Target for this search: a pressure of -11.34 GPa for BN (zinc blende), within 2.00 GPa, set by choosing the isotropic strain. The runs are done with PBE in the unnamed plane-wave code. For now, the runs are limited to the settings -3, -2.5, -2, -1.5, -1, -0.5, +0.5, +1, +1.5, +2, +2.5 and +3 %.

The search begins at -3 %, which gives 40.13 GPa. So far the result is too high. It is known that compressing the lattice raises the pressure. Following this, the search moves to -0.5 % and obtains 5.74 GPa. Next comes +0.5 %, further along the same direction, because the last step was too small. The result is -5.40 GPa. Next, +1 % is chosen as the setting nearest to +1.03 %, where a straight line through the last two runs meets the target. It gives -10.49 GPa. The search is complete after four runs, since the value meets the tolerance.

Listed here, in the order they were made, are all the runs covered in this report.

```
strain (%)  pressure (GPa)
-3                   40.13
-0.5                  5.74
0.5                  -5.40
1                   -10.49
```